## Crystals of space group P-4m2 that contain oxygen: screening by formation energy

Among 13 crystals of space group P-4m2 that contain oxygen, the one with a formation energy of -2.453 eV/atom, within 0.100 eV/atom, is sought. Candidates are calculated one after another with PBE, using VASP 6.6.1.

For each candidate, the volume per atom has been determined in earlier calculations:

| candidate | volume per atom (Å³) |
|---|---|
| YNbO4 | 11.72 |
| Ta2MoSiO8 | 10.49 |
| ZrGeO4 | 11.03 |
| HfNb2SnO8 | 11.70 |
| ZrHfTi2O8 | 10.78 |
| BiAsO4 | 13.27 |
| HfTi2TaO8 | 10.61 |
| CaZn5O6 | 13.18 |
| TaVO4 | 10.23 |
| HfTi2WO8 | 12.60 |
| Ba3Hf3Al2O2 | 23.86 |
| BiSbO4 | 13.30 |
| HfTiO4 | 10.69 |

Previous results for crystals of space group P-4m2 that contain oxygen show volume per atom and formation energy rising together in most cases, those with a larger volume per atom having a higher formation energy. This was used to direct the search.

1. For the first candidate, ZrHfTi2O8, the formation energy comes out as -3.151 eV/atom.
2. Since the result is too low, BiSbO4 is chosen next for its larger volume per atom of 13.30 Å³. Its calculated value is -1.057 eV/atom.
3. A linear estimate based on the two most recent results suggests a volume per atom near 11.62 Å³. Calculated next is HfNb2SnO8, the nearest remaining at 11.70 Å³, giving -2.460 eV/atom.

As the result lies within the tolerance, the search ended with this crystal.